The task is to find the strain along [100] under uniaxial stress at which Pb2BrClF2 (P4mm) has a transverse strain of −1.1 %, to within 0.1 %. I use PET-MAD-S 1.6 in UPET for the runs. In this workflow I am limited to the settings -3, -1.5, +1.5 and +3 %.

The first run, at −3 %, gives 1.2 %. At this point the result was too high. It is known that a crystal that is stretched in one direction usually shrinks across it, so the next run used +1.5 % and gave −0.6 %. A straight line through the last two runs reaches the target at about +2.8 %. The nearest available setting is +3 %, which gives −1.2 %. With that, the target is met and no further runs are needed.